One by one, 11 films that contain lanthanum can be calculated with PBEsol in Quantum ESPRESSO. The question is which of them has an ionisation energy of 5.53 eV, within 0.10 eV. The table shows the band gap for every candidate, taken from earlier calculations.

| candidate | crystal structure | film | band gap (eV) |
|---|---|---|---|
| NaLaS2(110) | I4_1/amd | 6.1 Å | 1.922 |
| BaLa2HfO6(001) | P2_1/c | 8.7 Å | 2.873 |
| KLaC2O6(010) | Cm | 10.4 Å | 4.173 |
| LaY3O6(010) | Cm | 7.3 Å | 2.719 |
| LaCO(010) | C2/m | 4.0 Å | 3.487 |
| NaLaTe2(10-10) | R-3m | 4.0 Å | 0.602 |
| LaCl3(0001) | P6_3/m | 4.3 Å | 4.875 |
| LaGaO3(11-20) | R-3c | 8.3 Å | 2.761 |
| La2CuAgSi2(11-20) | P-6m2 | 4.2 Å | 0.149 |
| LaSO(110) | Cmce | 10.7 Å | 1.740 |
| La2O3(0001) | P-3m1 | 18.1 Å | 3.914 |

The search is guided by earlier results for films that contain lanthanum, in which a larger band gap usually came with a higher ionisation energy.

We begin with La2CuAgSi2(11-20). Its ionisation energy comes out as 3.53 eV. That is too low, so the next candidate should have a larger band gap: NaLaS2(110), at 1.922 eV. It gives 4.36 eV. The last two results, taken along a straight line, suggest a band gap of about 4.421 eV. Among the remaining candidates, KLaC2O6(010) with 4.173 eV lies closest. Its result is 6.21 eV. If the last two results are joined by a straight line, the target falls at a band gap of roughly 3.346 eV. Of the remaining crystals, LaCO(010) (3.487 eV) is nearest, and it yields 4.94 eV. A linear estimate from the last two results points to a band gap near 3.806 eV. The closest remaining candidate is La2O3(0001), with 3.914 eV, and its result is 5.52 eV. The value lies within the tolerance, which makes this crystal the answer to the search.